Out of 13 crystals of space group P3m1, which one has an elastic constant C13 of 110.6 GPa, to within 5.0 GPa? I calculated the candidates one by one with SevenNet-l3i5 in SevenNet 0.13.0.

The mean nearest-neighbour distance values below come from earlier calculations, one for each candidate.

```json
[
  {"candidate": "Hg4SeS3", "mean nearest-neighbour distance (Å)": 2.618},
  {"candidate": "Nb2GeC", "mean nearest-neighbour distance (Å)": 2.145},
  {"candidate": "ScBN2", "mean nearest-neighbour distance (Å)": 1.686},
  {"candidate": "La5YO9", "mean nearest-neighbour distance (Å)": 2.406},
  {"candidate": "Ce2LuYO6", "mean nearest-neighbour distance (Å)": 2.303},
  {"candidate": "AuPdSnSb", "mean nearest-neighbour distance (Å)": 2.795},
  {"candidate": "Al2InP3", "mean nearest-neighbour distance (Å)": 2.406},
  {"candidate": "TiNbCo8W2", "mean nearest-neighbour distance (Å)": 2.452},
  {"candidate": "InCuSn", "mean nearest-neighbour distance (Å)": 2.761},
  {"candidate": "SiGe", "mean nearest-neighbour distance (Å)": 2.416},
  {"candidate": "VMoN2", "mean nearest-neighbour distance (Å)": 2.106},
  {"candidate": "Si3Pb4C", "mean nearest-neighbour distance (Å)": 2.506},
  {"candidate": "Ge3Pb", "mean nearest-neighbour distance (Å)": 2.579}
]
```

Earlier results show that, for crystals of space group P3m1, those with a larger mean nearest-neighbour distance mostly have a lower elastic constant C13. The choice of candidates follows this.

For the first calculation I took Ge3Pb. The result is 41.7 GPa. The value is below the target. A crystal with a smaller mean nearest-neighbour distance is needed, so I took Nb2GeC (mean nearest-neighbour distance of 2.145 Å), and it gives 113.9 GPa. With this result the crystal counts as a match for 110.6 GPa, and no further candidates need to be checked.